A search was made for the thickness of a film with (001) faces that brought the density of states near the Fermi level of HfSi2 (Cmcm) to 0.359 states/eV per atom, within 0.006 states/eV per atom, using calculations with PBEsol in VASP 6.6.1. Only the settings 3.6, 5.5, 7.3 and 9.1 Å were accessible to the calculations.

The initial setting was 5.5 Å, for which 0.446 states/eV per atom was obtained. The result exceeded the target. With only one run, the direction of change was not yet known, so a further run was made at 9.1 Å, which gave 0.341 states/eV per atom. The results at 5.5 Å and 9.1 Å bracketed the target. A run at 7.3 Å, which lay between them, gave 0.356 states/eV per atom. This met the target of 0.359 states/eV per atom within the tolerance, and no further runs were made.